# Search for a specified density among crystals that contain gold

This memo describes a search among 13 crystals that contain gold for one with a density of 8.60 g/cm³, within 0.30 g/cm³. Candidates are calculated one by one with MACE-MPA-0 in MACE 0.3.16. The mean atomic masses of the candidates are known beforehand and are tabulated below.

```
candidate,structure,mean atomic mass (u)
In2Ag8AuSb,Amm2,118
MgAu3,P6_3/mmc,154
InCu2Au2Sn,I4mm,126
AgAuRh2,P2/m,128
In4AuPt,R-3m,142
CdAu2GeTe4,Amm2,136
InAuO,Cmme,109
Au5Sn,R32,184
Au2PbP2,Cmcm,133
Mn6GaAuC2,P4/mmm,62
Cu2AuSn3,Cm,113
InAu4P,F-43m,156
Li4Au2SiSn,R3m,71
```

For crystals that contain gold, earlier results indicate that the density is mostly higher where the mean atomic mass is higher. This trend is used to select the next candidate.

For In2Ag8AuSb, the first candidate, the calculated density is 9.98 g/cm³. The result lies above the target, so InAuO is taken next because of its lower mean atomic mass of 109 u. It gives 8.41 g/cm³. The crystal sought has thus been found after two runs.